Target: an effective hole mass of 0.21 mₑ, within 0.05 mₑ, among 12 crystals that contain magnesium. Each candidate is calculated in turn with PBE in VASP 6.6.1. Known band gap of the candidates, from previous calculations:

```json
[
  {"candidate": "MgSiO3 (P2_1/c)", "band gap (eV)": 4.6},
  {"candidate": "MgZnO2 (Pmmn)", "band gap (eV)": 1.9},
  {"candidate": "Mg3ZnTeS3 (Amm2)", "band gap (eV)": 1.6},
  {"candidate": "MgSnPb4Te6 (P-3m1)", "band gap (eV)": 0.6},
  {"candidate": "Mg7Te6Se (R-3m)", "band gap (eV)": 0.4},
  {"candidate": "MgSnN2 (I-42d)", "band gap (eV)": 1.0},
  {"candidate": "MgHf2ZnO6 (Pmc2_1)", "band gap (eV)": 3.5},
  {"candidate": "Mg3Te2Se (P3m1)", "band gap (eV)": 1.8},
  {"candidate": "MgTe (rock salt)", "band gap (eV)": 0.4},
  {"candidate": "Mg4TiN4 (P-43m)", "band gap (eV)": 2.3},
  {"candidate": "MgCd2S3 (P6_3mc)", "band gap (eV)": 1.6},
  {"candidate": "MgAlInO4 (Imma)", "band gap (eV)": 2.6}
]
```

Earlier results for crystals that contain magnesium show that those with a larger band gap mostly have a larger effective hole mass. This was used to guide the choice.

A first calculation, for Mg3Te2Se, gives 0.45 mₑ. Above target, so the next candidate has a smaller band gap: Mg3ZnTeS3 at 1.6 eV, giving 0.36 mₑ. The value lies above the target. A smaller band gap is therefore sought, and MgSnPb4Te6, at 0.6 eV, gives 0.13 mₑ. The last two results, joined by a straight line, point to a band gap of about 0.9 eV. Nearest among those left is MgSnN2 (1.0 eV), which gives 0.34 mₑ. No crystal was found after four runs. A band gap between 0.6 eV and 1.0 eV is indicated by the results and by the rule that guided the search. No untried candidate lies in this interval. The nearest value obtained was 0.13 mₑ, for MgSnPb4Te6.